## Finding the pressure that gives K5AuI2O2 (Pbam) the wanted volume per atom

Here's the question: at which pressure does the volume per atom of K5AuI2O2 (Pbam) reach 25.92 Å³, to within 0.20 Å³? We answer it with PBEsol calculations in Quantum ESPRESSO 7.5. Before guessing, remember that the setting can only be 0, 1, 2 and 4 GPa, because those are the runs we are able to do.

Our first run is at 2 GPa, and it returns 25.21 Å³. So far the result is too low. We know that pressure lowers the volume per atom. That points us to 1 GPa, which comes out at 26.02 Å³. So we are within the tolerance of the target and can stop here.